A density of 3.959 g/cm³, to within 0.070 g/cm³, is the aim of a search among 10 crystals that contain magnesium. Candidates are calculated one at a time with PBEsol+D3(BJ)+ATM in GPAW 26.7.0.

Values of the mean atomic mass are known for all candidates and are summarised below.

\begin{tabular}{lrr}
\hline
candidate & structure & mean atomic mass (u) \\
\hline
MgB2 & P6/mmm & 15.31 \\
MgS & rock salt & 28.18 \\
MgO2 & R-3m & 18.77 \\
MgAl2Ge2 & P-3m1 & 44.71 \\
MgSi & P4/mmm & 26.20 \\
MgCdS2 & P4/mmm & 50.21 \\
MgBr2 & CdI2 type & 61.37 \\
MgS & wurtzite & 28.18 \\
MgS3 & Pmm2 & 30.12 \\
MgSe & rock salt & 51.64 \\
\hline
\end{tabular}

It is known from earlier results for crystals that contain magnesium that the density is mostly higher when the mean atomic mass is higher. The search is directed accordingly.

The search starts with MgS (rock salt), giving 2.779 g/cm³.

The result falls short of the target, and a candidate with a higher mean atomic mass is therefore chosen, namely MgCdS2 (50.21 u). It yields 4.589 g/cm³.

A straight line through the last two results places the target at a mean atomic mass of about 42.54 u. Of the remaining candidates, MgAl2Ge2 comes nearest (44.71 u) and gives 3.920 g/cm³.

The target value of 3.959 g/cm³ is reached with this crystal, after three runs in total.